We search for the biaxial strain in the (0001) plane that brings the in-plane stress of ZrHfTiN3 (P3m1) to 10.30 GPa within 1.00 GPa, using PET-MAD-S 1.6 in UPET 0.3.1. Runs are available at -3, -1.5, +1.5 and +3 % and at no other setting.

A first calculation at +1.5 % gives 5.53 GPa. With the value too low, the study turns to the side that the physics favours, because more stretching needs more tensile stress. It runs +3 % and obtains 10.96 GPa. That meets the target of 10.30 GPa within the tolerance, and the search stops after two runs. Interpolating between the runs, we expect exactly 10.30 GPa at about +2.82 %.